This memo tracks a search: for MnInO3 (P6_3/mmc), what biaxial strain in the (0001) plane brings the density to 6.100 g/cm³ within 0.008 g/cm³? Each run uses PET-OMat-S in UPET. The choice is restricted to the settings we can actually run, which are -2.4, -1.6, -0.8 and 0 %.

The first run, at 0 %, gives 5.936 g/cm³. So far the result is too low. We know that stretching a crystal usually lowers its density, so that points to -0.8 % as the next setting. It gives 5.988 g/cm³. The straight line through the two most recent runs hits the target around -2.52 %. At -2.4 %, the nearest available setting, we get 6.098 g/cm³. That result is within the tolerance, which wraps up the search after three runs.